### Finding among crystals of space group R3m a crystal with a given density

The aim is to find, among 11 crystals of space group R3m, a crystal with a density of 4.503 g/cm³, accepted within 0.200 g/cm³. Each candidate is calculated separately with r2SCAN, using VASP. The search is guided by the mean atomic mass, which is known for each candidate and listed here.

| candidate | mean atomic mass (u) |
|---|---|
| Cd5SeS4 | 76.93 |
| Ga7Sb2As5 | 79.01 |
| Ti4PdPt3Si3Sn | 90.51 |
| B5Sb2P3 | 39.05 |
| Sn4SeSO6 | 56.82 |
| Cd7Te5Se2 | 113.06 |
| Al3B2P5 | 25.74 |
| InGe3H3O6 | 33.21 |
| CaAlSbS | 55.22 |
| Ta2Nb2VC5 | 65.87 |
| Si7C | 26.08 |

In earlier results for crystals of space group R3m, the density mostly rises with the mean atomic mass, so that a higher mean atomic mass goes with a higher density. The candidates are chosen accordingly.

The first crystal to be calculated is Ta2Nb2VC5, and the result is 10.147 g/cm³. Since the value is too high, a candidate with a lower mean atomic mass is chosen next. This is Al3B2P5, whose mean atomic mass is 25.74 u, and its result is 2.523 g/cm³. From the last two points, a straight line predicts a mean atomic mass of roughly 36.16 u. The nearest remaining crystal is B5Sb2P3, with 39.05 u. It yields 4.574 g/cm³. This value matches 4.503 g/cm³ within the tolerance, so this crystal is the one that was looked for.